PET-MAD-S 1.6 calculations in UPET, done one candidate at a time, are used to find which of 14 crystals of space group Imm2 has a longitudinal speed of sound within 0.20 km/s of 5.20 km/s. The mean atomic mass of each candidate is already known and is listed below.

```
candidate    mean atomic mass (u)
Ga3AsN2                     52.02
Al2GaIn5Sb8                104.49
ZrHf4CN4                    87.32
Al3SbAsP                    51.43
AlGaBP3                     33.41
Zr3HfNbC3N2                 60.91
GaIn2P3                     65.38
Zn5Te2Se3                   81.90
GaIn2Sb2As                 102.97
GaIn2Bi3                   154.38
In3AsP2                     80.22
TiAg3                       92.87
Si7GeSn2                    50.66
Zr2NbCN2                    52.56
```

For crystals of space group Imm2, earlier results suggest that the longitudinal speed of sound is mostly lower where the mean atomic mass is higher. We use this as a guide.

Starting with Si7GeSn2, we obtain 5.97 km/s.

Because the last result is too high, the next choice is GaIn2P3, a crystal with a higher mean atomic mass (65.38 u). It gives 5.07 km/s.

This crystal meets the target within the tolerance, and no further candidates need to be checked.